We want to know at what strain along [001] under uniaxial stress the volume per atom of K2S (antifluorite) comes to 33.258 Å³, give or take 0.020 Å³. To find out, we run PBEsol in VASP. Runs can only be done at the following settings: 0, +0.75, +1.5 and +2.25 %.

We start at +0.75 % and get 33.126 Å³. The result so far is too low. Since stretching a crystal usually gives it more volume, the next run uses +1.5 %, which gives 33.249 Å³. That is close enough to 33.258 Å³, and the search ends after two runs.